The task: find, among 11 crystals of space group Amm2, a crystal whose transverse speed of sound comes within 0.1 km/s of 1.9 km/s. UPET computes one candidate after the other with PET-OMat-S.

The following table gives the known mean atomic mass of each candidate.

| candidate | mean atomic mass (u) |
|---|---|
| CoCu | 61.2 |
| Al3GaSbAs3 | 62.1 |
| Pd5RuGe3 | 94.6 |
| Fe8Te6SeS | 82.7 |
| Ti3VSi8 | 34.9 |
| Fe5NiGeSn | 66.2 |
| Ga3InSb3As | 95.5 |
| Zr2HfAl3Ni3 | 68.7 |
| In12FeOs3 | 125.3 |
| Al4AsP3 | 34.5 |
| Zn2CdNiO4 | 45.7 |

Among crystals of space group Amm2, a higher mean atomic mass mostly goes with a lower transverse speed of sound, according to earlier results. The search uses this to pick its next candidate.

Zr2HfAl3Ni3 goes first, with a transverse speed of sound of 2.9 km/s. Since the value lies above the target, we choose Pd5RuGe3 for its higher mean atomic mass, 94.6 u. Its result is 1.9 km/s. That matches the target of 1.9 km/s, and the search ends after two runs.